# Strain along [001] under uniaxial stress as a control parameter for the mean nearest-neighbour distance of Ti5C2N3 (I4/mmm)

The question is at which strain along [001] under uniaxial stress the mean nearest-neighbour distance of Ti5C2N3 (I4/mmm) reaches 2.0757 Å, within 0.0040 Å. We answer it with GFN1-xTB calculations in tblite. The runs can only be carried out at the following settings: -3, -1.5, 0, +1.5 and +3 %.

We begin with -3 %, which yields 2.0216 Å. Known from physics: stretching a crystal usually moves its atoms apart. With the current value too low, the search moves to 0 % and obtains 2.0764 Å. The result is within the tolerance, which completes the search. In total we made two runs. By interpolation between the runs, the setting for exactly 2.0757 Å is about -0.04 %.